Runs with rev-vdW-DF2 in VASP determine at which pressure the volume per atom of ReWTe4 (P-6m2) comes to 25.58 Å³, within 0.20 Å³. The available settings are limited to 0, 1.5, 3 and 6 GPa.

The first run, at 1.5 GPa, gives 24.70 Å³.

As the value is too low and pressure lowers the volume per atom, the next run uses 0 GPa. The result is 25.71 Å³.

With the target of 25.58 Å³ met within tolerance, no further run is needed. The search took two runs.